# Finding the biaxial strain in the (001) plane that gives HfTi3O8 (Cm) a chosen minimum direct gap

The aim is to set the biaxial strain in the (001) plane so that HfTi3O8 (Cm) reaches a minimum direct gap of 2.966 eV, to within 0.006 eV. Calculations with r2SCAN in VASP are used for this. The available settings are -2, -1, 0, +1 and +2 %. No others can be run.

The first run is at 0 %. It gives 3.004 eV.

The value is above the target. To find out which way to move, we add a run at −2 %. This gives 3.086 eV.

Fit a straight line to the last two points. It meets the target at about +0.9 %. So the next run is at +1 %, the nearest setting, and gives 2.981 eV.

The change was in the right direction but too small. At +2 %, further along, we get 2.965 eV.

This meets the target of 2.966 eV. We stop here.

If the runs are interpolated, exactly 2.966 eV falls at about +1.94 %.